Target: minimum optical phonon frequency of Sc2GaN3 (P-3m1) equal to 97 cm⁻¹ ± 2 cm⁻¹, varying the strain along [11-20] under uniaxial stress. Method: PET-MAD-S 1.6, run in UPET 0.3.1. Runs can be performed at -2.4, -1.6, -0.8 and 0 %, and at no other setting.

Starting at -0.8 %, the result is 108 cm⁻¹. Too high. With one point the direction is undetermined, so the next run is at -2.4 %: 83 cm⁻¹.

From the last two runs a linear estimate gives about -1.50 %, so the next run is at -1.6 %, the nearest setting to it. It returns 97 cm⁻¹. The tolerance is met, and no further runs are needed. The search took three runs.